### Search of crystals of space group P-6m2 for a set value of shear modulus

Calculations with PET-OMat-S in UPET 0.3.1 are used to find, among 14 crystals of space group P-6m2, one whose shear modulus is 147 GPa within 6 GPa. Candidates are taken one at a time. The following table lists the volume per atom of the candidates, drawn from calculations carried out earlier.

| candidate | volume per atom (Å³) |
|---|---|
| Cs2SnPCl | 43.1 |
| Cu2SnSb | 19.5 |
| WN2 | 9.7 |
| FeCo2Pd | 12.3 |
| Mg4As2Te | 30.4 |
| ZrVCo6Ge5 | 13.1 |
| MgMn6AlGa2As3 | 14.3 |
| ScInN2 | 14.4 |
| BaYSiH | 25.2 |
| Ta2W3CN4 | 10.7 |
| RbCd6Au4 | 23.9 |
| NdFeCuSi3 | 15.0 |
| CdNi2Cu2Ge | 13.4 |
| Mn6AlSn | 13.3 |

Earlier results for crystals of space group P-6m2 show that those with a larger volume per atom mostly have a lower shear modulus. This trend, which holds for crystals of space group P-6m2, guides the choice of candidates.

1. The first calculation, for NdFeCuSi3, yields 64 GPa.
2. That falls short, so the next candidate is WN2, with a smaller volume per atom of 9.7 Å³. The calculation gives 215 GPa.
3. The last two results, taken on a straight line, point to a volume per atom of about 12.1 Å³. Of those still untried, FeCo2Pd (12.3 Å³) lies closest, and it gives 49 GPa.
4. On a straight line through the two latest results, the target corresponds to a volume per atom of about 10.8 Å³. Among the remaining candidates Ta2W3CN4 is nearest, with 10.7 Å³. Its value is 147 GPa.

The crystal sought has therefore been found, after four runs.